Question: which pressure brings the volume per atom of RbPbCl3 (cubic perovskite) to 36.3 Å³, within 0.1 Å³? We use PBE calculations in VASP to find out. Pick the setting from this list: 0, 0.5, 1 and 2 GPa. Other values cannot be run.

The search starts at 0 GPa, with a result of 37.1 Å³.
The current value is too high. Because pressure lowers the volume per atom, the next setting is 0.5 GPa. This run gives 36.3 Å³.
This lies within the tolerance. The search took two runs.